# Screening of crystals that contain sulfur by density

Target: density of 4.600 g/cm³, within 0.070 g/cm³, among 9 crystals that contain sulfur. Method PBEsol, program VASP 6.6.1, one candidate per run. Candidates and their mean atomic masses, known in advance:

```
candidate             mean atomic mass (u)
Be5Hg2TeS6 (R3m)                        55
ZnPb3SeS3 (Pm)                         108
W3S7O2 (Cmmm)                           67
CdPbS2 (Cm)                             96
CaCdCu4Sn2S8 (P-42m)                    56
Sn4Te2SeS5 (Cm)                         81
Mg3ZnTeSe2S (Amm2)                      57
AlAgS2 (P3m1)                           50
Zn2Cd3Te2S3 (Cm)                        82
```

Previous results show that, for crystals that contain sulfur, the mean atomic masses and densities mostly rise together: a higher mean atomic mass goes with a higher density. The choice was made accordingly.

Starting with Zn2Cd3Te2S3, a density of 5.306 g/cm³ is obtained.

This is too high, so a crystal with a lower mean atomic mass is taken next: W3S7O2, with 67 u. It gives 4.567 g/cm³.

This result meets the target of 4.600 g/cm³, so the crystal sought has been found, after two runs.